Adjustment of the biaxial strain in the (100) plane for a chosen volume per atom of Fe9NiPdPt (Amm2)

At what biaxial strain in the (100) plane does the volume per atom of Fe9NiPdPt (Amm2) come to 11.757 Å³, within 0.020 Å³? Calculations with PBEsol in VASP provide the answer. I could run the calculations only at the following settings: -4.5, -3, -1.5 and 0 %.

A first run at 0 % resulted in 11.924 Å³. It is known that stretching a crystal usually gives it more volume. Because the current value was too high, this pointed to -1.5 % as the next setting, and the run there gave 11.850 Å³. From a straight line through the previous two runs, I estimated about -3.4 %. The nearest setting available was -3 %, where the value came out as 11.747 Å³. With this value inside the tolerance, I ended the search, having made three runs.

All of the calculations discussed above are summarised in the following table in order of execution.

| strain (%) | volume per atom (Å³) |
|---|---|
| 0 | 11.924 |
| -1.5 | 11.850 |
| -3 | 11.747 |